### Screening crystals with the rock-salt structure for a target Fermi velocity

The aim here is to find which of 10 crystals with the rock-salt structure has a Fermi velocity of 2.21 ×10⁵ m/s within 0.30 ×10⁵ m/s, calculating the Fermi velocity with PBE+D3 in GPAW for one candidate at a time. Previous calculations supply the mean nearest-neighbour distance for all candidates, listed in the table that follows.

| candidate | mean nearest-neighbour distance (Å) |
|---|---|
| CeN | 2.509 |
| CdSe | 2.833 |
| CeP | 2.876 |
| InS | 2.814 |
| CdTe | 3.018 |
| InTe | 3.109 |
| BiSb | 3.172 |
| InSe | 2.929 |
| CeS | 2.822 |
| CeC | 2.576 |

The choice of candidates was guided by a trend seen earlier for crystals with the rock-salt structure: where the mean nearest-neighbour distance is larger, the Fermi velocity is mostly higher as well.

For InSe, the first candidate, the calculated Fermi velocity is 8.45 ×10⁵ m/s. The value is too high, which points to a crystal with a smaller mean nearest-neighbour distance, and CeN, whose mean nearest-neighbour distance is 2.509 Å, yields 2.12 ×10⁵ m/s. This crystal meets the target within the tolerance and ends the search.